For 14 films that contain indium, the aim is to find one with a band gap of 0.403 eV (tolerance 0.080 eV). The band gap was obtained one candidate at a time, using r2SCAN in VASP.

The following table lists the previously calculated mean nearest-neighbour distance of each candidate.

| candidate | crystal structure | film | mean nearest-neighbour distance (Å) |
|---|---|---|---|
| Al2InBi2As(010) | Cm | 8.9 Å | 2.5842 |
| InAs(11-20) | wurtzite | 4.3 Å | 2.5867 |
| Al2InSb3(100) | I-4m2 | 11.1 Å | 2.6962 |
| Lu2InPd2(100) | P4/mbm | 7.6 Å | 2.8192 |
| AlInTl2Se4(100) | I-42m | 8.0 Å | 2.6534 |
| InAgSe2(11-20) | P3m1 | 8.6 Å | 2.5617 |
| AlInO3(11-20) | R3m | 8.1 Å | 1.8862 |
| Ga2InAu2(0001) | P6_3/mmc | 6.4 Å | 2.6057 |
| CuInS2(110) | I-42d | 3.9 Å | 2.3077 |
| In2AsP(11-20) | R-3m | 5.9 Å | 2.7208 |
| GaInAs2(100) | Pmn2_1 | 4.1 Å | 2.4466 |
| In3As2P(100) | I-4m2 | 6.4 Å | 2.5917 |
| Al3GaInP5(11-20) | R3m | 5.9 Å | 2.3522 |
| In3Sb2As(100) | I-4m2 | 6.8 Å | 2.7447 |

Among films that contain indium, band gap mostly falls as mean nearest-neighbour distance rises according to earlier results. This trend was used to pick the next candidate.

1. For GaInAs2(100), taken as the first candidate, 2.066 eV is obtained.
2. This is too high, so a crystal with a larger mean nearest-neighbour distance is taken next: Lu2InPd2(100), with a mean nearest-neighbour distance of 2.8192 Å. It gives 0.000 eV.
3. From a straight line through the two most recent results, a mean nearest-neighbour distance of about 2.7465 Å is expected to meet the target. In3Sb2As(100), with 2.7447 Å, is nearest among those left and yields 0.443 eV.

With the target of 0.403 eV matched within tolerance, the search ends at this crystal after three runs.